At which strain along [010] under uniaxial stress does the maximum zone-centre phonon frequency without LO shift of HfSnO4 (Cmmm) come to 798 cm⁻¹, within 1 cm⁻¹? The following runs with LDA in SIESTA 5.4.2 settle this. In this workflow the setting can take the values -1.5, -1, -0.5 and 0 % and nothing in between.

Our first setting is 0 %. The result is 778 cm⁻¹.

With the first result too low and the first setting already at the edge of the range, there is only one direction left to search. Running -0.5 % next gives 785 cm⁻¹.

Fitting a straight line to the last two runs places the target at about -1.43 %. We take -1.5 %, the nearest available setting, which yields 798 cm⁻¹.

With 798 cm⁻¹ at -1.5 %, the target is met, after three runs.